The question is which of 8 crystals of space group I-4 has a band gap of 2.072 eV, within 0.060 eV. The band gap is calculated for one candidate at a time with AM05 in VASP 6.6.1. All structures were relaxed with r2SCAN before these calculations were carried out.

The following table lists the mean atomic mass of the candidates, which is known beforehand.

```
candidate  mean atomic mass (u)
Ga2HgS4                    66.9
BaCaW2S8                   66.8
LaYV2O8                    38.1
Si4Ge5Sn                   59.4
Sc2TaVO8                   37.5
Al2HgS4                    54.7
In2HgS4                    79.8
Ga2HgSe4                   93.7
```

Since earlier results for crystals of space group I-4 show that a smaller band gap is mostly found together with a higher mean atomic mass, the candidates were chosen accordingly. A first calculation for In2HgS4 yields 1.182 eV. As the result is below the target, Si4Ge5Sn was chosen next for its lower mean atomic mass (59.4 u). This gives 0.544 eV. The result for Si4Ge5Sn moved away from the target, against the rule of thumb, so mean atomic mass is evidently not all that matters. The search is continued. To bring the result up, LaYV2O8 was tried, having a lower mean atomic mass of 38.1 u. It gives 2.827 eV. The value is too high. A candidate with a higher mean atomic mass, Al2HgS4 at 54.7 u, was calculated next and yields 2.068 eV. The result lies within tolerance, so this is the crystal being searched for.